Using MACE-MPA-0 in MACE 0.3.16, I went through 11 crystals of space group F-43m that contain rhodium one at a time to find one with a mean nearest-neighbour distance of 2.503 Å, allowing 0.030 Å.

For every candidate the mean atomic mass was already available, as listed below.

```
candidate  mean atomic mass (u)
Li2AlRh                   35.94
CoCuRh4O8                 47.29
TiNbRh4                   92.07
CuAgRhRu                  93.85
TiAlCuRh                  60.33
NiCuRh4S8                 56.45
AgPtRhBi                 153.71
ZnCuRh4O8                 47.75
LiCuRhBi                  95.59
TiAgRhRu                  89.93
NiPdRh4S8                 59.52
```

For crystals of space group F-43m that contain rhodium, a higher mean atomic mass had mostly gone with a larger mean nearest-neighbour distance in earlier results. I chose candidates with that in mind.

First I calculated TiNbRh4. Its mean nearest-neighbour distance was 2.686 Å. Since the value was too high, I went for TiAlCuRh, with a lower mean atomic mass of 60.33 u. It came out at 2.639 Å. The result was above the target, so the next candidate needed a lower mean atomic mass. I chose CoCuRh4O8 (47.29 u), which gave 2.029 Å. From a linear estimate based on the last two results, the target corresponded to a mean atomic mass of roughly 57.42 u. The closest remaining candidate was NiCuRh4S8, at 56.45 u, which gave 2.278 Å. The last two points, on a straight line, pointed to a mean atomic mass of about 64.73 u. Among the remaining crystals, NiPdRh4S8 with 59.52 u was closest. It gave 2.302 Å. No untried candidate had a mean atomic mass between 59.52 u and 60.33 u, which is where the results and the search rule placed the crystal we were after. I closed the search at that point. The closest value came from TiAlCuRh, at 2.639 Å.